### Strain along [1-100] under uniaxial stress required for a target volume per atom in SiO2 (P6_422)

This section determines the strain along [1-100] under uniaxial stress for which SiO2 (P6_422) has a volume per atom of 14.094 Å³, with a tolerance of 0.010 Å³. The calculations were done with UPET at the PET-OMat-S level. Permitted settings for the runs: 0, +1.5, +3 and +4.5 %.

A first calculation at 0 % yields 14.020 Å³. Given that the present value is too low and that stretching a crystal usually gives it more volume, the appropriate next setting is +1.5 %. It gives 14.094 Å³. This is within the tolerance, and the search ends.